## Finding the pressure that gives WMo2N3 (P6_3/mmc) a wanted volume per atom

We want the volume per atom of WMo2N3 (P6_3/mmc) to be 9.98 Å³, within 0.01 Å³, and vary the pressure to get there. The calculations use r2SCAN in VASP 6.6.1. Only the following settings can be run: 0, 2.5, 5 and 7.5 GPa.

Run 1 is at 5 GPa. It gives 9.92 Å³. The value so far is too low. Since pressure lowers the volume per atom, the next setting should lie on the side that corrects this, so the next run uses 2.5 GPa. It gives 9.98 Å³. With this, the target 9.98 Å³ is met within the tolerance. The search is complete.